Maximum zone-centre phonon frequency without LO shift across crystals of two elements: a targeted search

Aim: to find which of 15 crystals of two elements has a maximum zone-centre phonon frequency without LO shift of 686.2 cm⁻¹, within 30.0 cm⁻¹. The maximum zone-centre phonon frequency without LO shift is calculated with BLYP in VASP 6.6.1, one candidate at a time.

Values of volume per atom from earlier calculations are given for all candidates in the table below.

| candidate | volume per atom (Å³) |
|---|---|
| AlCo (CsCl type) | 11.9 |
| AlSb (wurtzite) | 31.7 |
| AlRu (CsCl type) | 14.1 |
| VRh (CsCl type) | 14.8 |
| SiGe (Pmma) | 23.2 |
| LiCl (rock salt) | 17.8 |
| MgB2 (P6/mmm) | 9.7 |
| WB2 (P6/mmm) | 9.2 |
| SiC (Pmma) | 11.3 |
| Li2O (antifluorite) | 8.4 |
| ZnS (zinc blende) | 21.3 |
| AlSb (zinc blende) | 31.7 |
| MnB2 (P6/mmm) | 7.8 |
| TaB2 (P6/mmm) | 9.5 |
| AlP (wurtzite) | 21.5 |

Within crystals of two elements, the volume per atom and the maximum zone-centre phonon frequency without LO shift have so far tended to move in opposite directions, those with a larger volume per atom mostly having a lower maximum zone-centre phonon frequency without LO shift. This informs the selection.

Candidate 1: VRh. Result: 129.7 cm⁻¹. Below target. Next: MnB2, smaller volume per atom (7.8 Å³). Result: 781.1 cm⁻¹. The last two results, taken on a straight line, point to a volume per atom of about 8.8 Å³. The next candidate is therefore WB2 (9.2 Å³), giving 793.5 cm⁻¹. WB2 does not follow the working rule: its result lies further from the target. The volume per atom cannot be the whole story, so the search proceeds. Since the value lies above the target, AlCo is chosen for its larger volume per atom of 11.9 Å³. Its result is 292.3 cm⁻¹. On a linear estimate the target corresponds to a volume per atom of about 9.8 Å³. Among those left, MgB2 lies closest with 9.7 Å³. Its result is 684.2 cm⁻¹. This crystal meets the target of 686.2 cm⁻¹, which concludes the search after five runs.